**Finding the strain along [0001] under uniaxial stress that gives MoC (WC type) a chosen mean nearest-neighbour distance**

At which strain along [0001] under uniaxial stress does the mean nearest-neighbour distance of MoC (WC type) reach 2.1953 Å, within 0.0005 Å? We answer this with MACE-MPA-0 calculations in MACE. Our calculations admit no settings other than -1, -0.5, 0, +0.5 and +1 %.

A first calculation at 0 % returns 2.1930 Å. So far the value is too low. Given that stretching a crystal usually moves its atoms apart, the search turns to +0.5 %, where the calculation yields 2.1955 Å. The value falls within the tolerance, which concludes the search. Interpolating between the runs, we expect exactly 2.1953 Å at about +0.460 %.